The density of K6ZnTe4 (P6_3mc) was to be brought to 2.997 g/cm³, within 0.005 g/cm³, by choice of the biaxial strain in the (0001) plane. The runs used PBE in VASP. Runs were possible only at the following settings: -2, -1, 0, +1 and +2 %.

The run at 0 % came first and gave 3.040 g/cm³. Because stretching a crystal usually lowers its density and the value so far was too high, the setting +1 % was tried next. It gave 3.013 g/cm³. A straight line through the last two runs reached the target at about +1.6 %. The nearest setting available, +2 %, gave 2.986 g/cm³. Results for +1 % and +2 %, neighbouring settings, fell on either side of 2.997 g/cm³, both outside the tolerance, so no setting was found. The result for +2 %, 2.986 g/cm³, was the closest. On a straight line between the two results the target would be reached at about +1.6 %.